Among 13 films with (010) faces, we look for an ionisation energy of 6.21 eV, allowing 0.09 eV. Candidates are calculated one after another with PBEsol in VASP 6.6.1. Earlier calculations give the mean nearest-neighbour distance of each candidate, listed below.

| candidate | crystal structure | film | mean nearest-neighbour distance (Å) |
|---|---|---|---|
| In3Sb2As(010) | Imm2 | 6.8 Å | 2.7188 |
| PbSnS2(010) | Amm2 | 8.2 Å | 2.6171 |
| AlInCu2O4(010) | C2/m | 7.6 Å | 1.8651 |
| Al2GaInSb2P2(010) | Cm | 8.3 Å | 2.4487 |
| Zn2CdO3(010) | Imm2 | 5.0 Å | 1.9241 |
| LaSi(010) | Pnma | 4.0 Å | 2.6749 |
| Si2GeN4(010) | P2_1/m | 5.9 Å | 1.6915 |
| TaVO5(010) | P2_1/m | 5.6 Å | 1.7756 |
| AlIn2Sb2As(010) | Imm2 | 6.6 Å | 2.6647 |
| Ge2N2O(010) | Cc | 8.1 Å | 1.7957 |
| HfTiO4(010) | P2_1/m | 3.8 Å | 1.8513 |
| Al5SbAs2P2(010) | Imm2 | 8.1 Å | 2.4147 |
| Al2In2As3P(010) | Cm | 4.1 Å | 2.4139 |

Earlier results for films with (010) faces show that those with a larger mean nearest-neighbour distance mostly have a lower ionisation energy, which guides our choice among them.

1. Our first calculation, for AlInCu2O4(010), yields 4.64 eV.
2. The value is too low, and Si2GeN4(010), having a smaller mean nearest-neighbour distance of 1.6915 Å, is therefore examined. It gives 6.25 eV.

The search ends here, since this crystal is the one that matches 6.21 eV.